## A survey of crystals that contain antimony in search of a wanted maximum zone-centre phonon frequency without LO shift

Which of 14 crystals that contain antimony has a maximum zone-centre phonon frequency without LO shift of 199.99 cm⁻¹, within 20.00 cm⁻¹? We answer this by calculating candidates one by one with AM05 in SIESTA.

The table below lists the mean nearest-neighbour distance of each candidate, taken from earlier calculations.

| candidate | structure | mean nearest-neighbour distance (Å) |
|---|---|---|
| LuNiSb | half-Heusler | 2.670 |
| Li2TaSbO6 | R-3 | 1.984 |
| InCu2Sb | P-6m2 | 2.591 |
| LiLaCdSb2 | Pmmm | 3.000 |
| ScNiSb | half-Heusler | 2.607 |
| K2TaSbO6 | Fm-3m | 2.155 |
| La4Bi3Sb | Pm-3m | 3.270 |
| Al2SbP | P-4m2 | 2.486 |
| CaCuSb | P6_3/mmc | 2.794 |
| NiSb | NiAs type | 2.568 |
| CoSbO3 | P4mm | 1.941 |
| GaInSb2 | P-4m2 | 2.727 |
| Ga2SbP | P-4m2 | 2.480 |
| AlSb | Pa-3 | 2.656 |

Since earlier results for crystals that contain antimony show that a larger mean nearest-neighbour distance mostly goes with a lower maximum zone-centre phonon frequency without LO shift, this trend serves as a guide in the search. The first candidate is ScNiSb, and its maximum zone-centre phonon frequency without LO shift comes out as 259.24 cm⁻¹. The value lies above the target, so the next candidate should have a larger mean nearest-neighbour distance. We choose GaInSb2 (2.727 Å) and obtain 199.54 cm⁻¹. This crystal is the one we were looking for, found after two runs.